Goal: find the share of N replaced by As at which Ga2InN3 (Cmc2_1) has a lattice parameter b of 21.020 Å (±0.200 Å). All runs used PBE+D3 in CP2K. Runs are only available at 0, 16.7, 50 and 83.3 %.

I started at 50 % and got 19.609 Å. Too low. With one point the direction is unclear, so a second run at 16.7 % gives 18.208 Å. Drawing a straight line through the last two results gives about 84 %. At 83.3 %, the closest setting, the result is 21.105 Å. Close enough to 21.020 Å, so that ends the search after three runs.